Which share of Ga replaced by Al gives Ga5InN6 (Cm) the wanted volume per atom?

The aim is a volume per atom of 11.54 Å³ for Ga5InN6 (Cm), within 0.04 Å³, by changing the share of Ga replaced by Al. Each setting was calculated with PBEsol, using VASP. Keep in mind that we can only run the calculations at 0, 20, 60, 80 and 100 %, so the answer has to be one of those settings.

The first run, at 20 %, gives 11.84 Å³.

That lies above the target, and from one run there is no way to know the right direction. So I checked 60 %, and it gives 11.52 Å³.

That is close enough to 11.54 Å³, so no further runs were needed.